Question: at which strain along [111] under uniaxial stress does the volume per atom of MgCr2O4 (spinel) reach 10.460 Å³, within 0.007 Å³? Calculations with rigid-ion Morse in LAMMPS 22 Jul 2025 are used to answer it. The settings at which a run can be performed are -2.4, -1.6, -0.8 and 0 %, and no intermediate values are available.

A first calculation at 0 % gives 10.554 Å³. The current value is too high. Since stretching a crystal usually gives it more volume, the next run moves to −1.6 %, which gives 10.482 Å³. A straight line through the last two runs reaches the target at about −2.09 %. The nearest available setting is −2.4 %, which gives 10.447 Å³. Between −2.4 % and −1.6 % there is no further setting, and the target of 10.460 Å³ lies between their two results. Neither result is within the tolerance. The best available result is 10.447 Å³ for −2.4 %. A straight line through both results crosses 10.460 Å³ at about −2.10 %.